The task is to pick, from 11 crystals that contain bismuth, a crystal with an elastic constant C11 of 321 GPa within 8 GPa. We calculate the elastic constant C11 with PBEsol in VASP 6.6.1, one candidate at a time.

The following table gives the formation energy of the candidates, as found in earlier calculations.

| candidate | structure | formation energy (eV/atom) |
|---|---|---|
| InNiBi | half-Heusler | -0.057 |
| LiBiH6 | R-3 | 0.441 |
| Au2Bi | cubic Laves | -0.069 |
| AgPd2Bi | Heusler | -0.199 |
| MgCuBi | half-Heusler | -0.137 |
| GaBiTeO6 | P312 | -1.468 |
| Rb2NbBiO6 | Fm-3m | -1.866 |
| GaInBi2O6 | P-6m2 | -1.467 |
| InCdBiTe | R3m | -0.138 |
| CuAgPdBi | F-43m | 0.053 |
| Ga2BiAs | P3m1 | -0.049 |

Earlier results help here. Among crystals that contain bismuth, those whose formation energy is higher mostly have an elastic constant C11 that is lower, and this guides the choice.

We begin with CuAgPdBi, which gives 109 GPa. The result is too low. Following the rule of thumb, we pick Rb2NbBiO6, which has a lower formation energy of -1.866 eV/atom, and obtain 316 GPa. That settles the search: this crystal is the one that was looked for.